Finding the pressure that gives Ga2S3 (R-3m) a wanted lattice parameter c

For Ga2S3 (R-3m), we look for the pressure that brings the lattice parameter c to 24.781 Å, within 0.080 Å. Each setting is calculated with r2SCAN+D3(BJ), using the unnamed code. Only the following settings can be run: 0, 1.5, 3, 4.5 and 6 GPa.

We start at 6 GPa and obtain 24.528 Å. The value so far is too low. Since pressure usually shortens the lattice parameters, the next setting should lie on the side that corrects this, so the next run uses 3 GPa. It gives 25.141 Å. A straight line through the last two runs reaches the target at about 4.8 GPa. The nearest available setting is 4.5 GPa, which gives 24.812 Å. That is close enough to the target 24.781 Å, and the search ends after three runs.